# Searching among antimony-doped crystals for a chosen maximum gap near the Fermi level

To find which of 12 antimony-doped crystals reaches a maximum gap near the Fermi level of 0.52 eV within 0.04 eV, candidates are calculated in turn with PBE in GPAW 26.7.0. The distance to the site's neighbours of each candidate is already known from earlier calculations and is listed in the table below.

| candidate | crystal structure | defect | mean distance to neighbours (Å) |
|---|---|---|---|
| SiGeSnN4 | Cm | Sb-doped, cell of 28 atoms | 2.1120 |
| Si3Ge5 | P3m1 | Sb-doped, cell of 32 atoms | 2.6553 |
| Si5Ge | P-3m1 | Sb-doped, cell of 36 atoms | 2.5839 |
| Ga7Te10 | R32 | Sb-doped, cell of 34 atoms | 2.6718 |
| CdSnF6 | R-3 | Sb-doped, cell of 32 atoms | 2.0373 |
| GeSiC2 | P-4m2 | Sb-doped, cell of 32 atoms | 2.1004 |
| TiSiC2 | P3m1 | Sb-doped, cell of 32 atoms | 2.1103 |
| Ge2SnTe3 | Cm | Sb-doped, cell of 24 atoms | 3.1622 |
| Ge4Se3S | – | Sb-doped, sheet, cell of 32 atoms | 2.8157 |
| GeSe | – | Sb-doped, sheet, cell of 32 atoms | 2.6889 |
| CdS | NiAs type | Sb-doped, cell of 36 atoms | 2.7765 |
| Ba2NaLiAs2 | P-62m | Sb-doped, cell of 36 atoms | 3.4157 |

Earlier results for antimony-doped crystals show that those with a larger distance to the site's neighbours mostly have a smaller maximum gap near the Fermi level. This trend guides the choice of the next candidate. We begin with Sb-doped SiGeSnN4, for which the calculation gives 0.86 eV. As the result exceeds the target, we turn to a crystal with a larger distance to the site's neighbours, namely Sb-doped Si5Ge (2.5839 Å), which yields 0.53 eV. That value is close enough to the target of 0.52 eV, so this crystal is the one sought.